The task: find the biaxial strain in the (001) plane at which Cr2Tl (I4/mmm) has a strain normal to the plane of 6.281 %, to within 0.500 %. We compute with PET-MAD-S 1.6 in UPET. Runs are possible at -3, -1.5, +1.5 and +3 %, and at no other setting.

The first run, at -1.5 %, gives 3.912 %. We know that a crystal that is stretched in a plane usually gets thinner across it. With the current value too low, this points to -3 %, which yields 6.396 %. With this run the target 6.281 % is met within the tolerance. The search is complete after two runs.